## Picking from crystals that contain chlorine by linear thermal expansion coefficient at 300 K

Here the task is to find, among 13 crystals that contain chlorine, a crystal whose linear thermal expansion coefficient at 300 K is 26.4 ×10⁻⁶/K, with a tolerance of 0.9 ×10⁻⁶/K. Each candidate is calculated separately with PBEsol, running VASP 6.6.1.

For each candidate the shear modulus is already available from earlier calculations. I list them here.

| candidate | structure | shear modulus (GPa) |
|---|---|---|
| K2BrCl | P4/mmm | 8.9 |
| Na2BrCl | P4/mmm | 13.6 |
| Sr2H2BrCl | P4mm | 22.8 |
| LuBi2ClO4 | P4/mmm | 42.1 |
| Ca2PCl | R-3m | 23.7 |
| Na4ICl3 | Pm-3m | 12.6 |
| AlCl3 | R-3c | 34.4 |
| CaCl2 | fluorite | 14.9 |
| Na4Br3Cl | Pm-3m | 12.9 |
| SrClF | P4/nmm | 26.8 |
| BaClF | P4/nmm | 20.7 |
| TlCl | rock salt | 7.6 |
| PbCl2 | Pnma | 10.5 |

Earlier results for crystals that contain chlorine show that those with a higher shear modulus mostly have a smaller linear thermal expansion coefficient at 300 K. I use this to guide my choice.

The first candidate is Ca2PCl. It gives 22.9 ×10⁻⁶/K. Since the value lies below the target, I choose a crystal with a lower shear modulus. This is BaClF (20.7 GPa), which gives 21.6 ×10⁻⁶/K. The result for BaClF moved away from the target, against the rule of thumb, so the shear modulus is not all that matters. I carry on with the search. Since the value lies below the target, I choose a crystal with a lower shear modulus. This is CaCl2 (14.9 GPa), which gives 25.9 ×10⁻⁶/K. This is close enough to the target of 26.4 ×10⁻⁶/K, so I stop here with this crystal after three runs.